At what biaxial strain in the (0001) plane does SiO2 (P6_222) get a band gap of 5.451 eV, within 0.007 eV? Calculations with PBEsol in VASP answer that. Keep in mind that calculations could only be done for 0, +1, +2 and +3 %.

I began at 0 % and got 5.525 eV. With the first run at the end of the range already too high, the search could only move one way. Running +2 % gave 5.450 eV. With that, the target is met within tolerance and no further runs are needed. By interpolation between the runs, the setting for exactly 5.451 eV is near +1.97 %.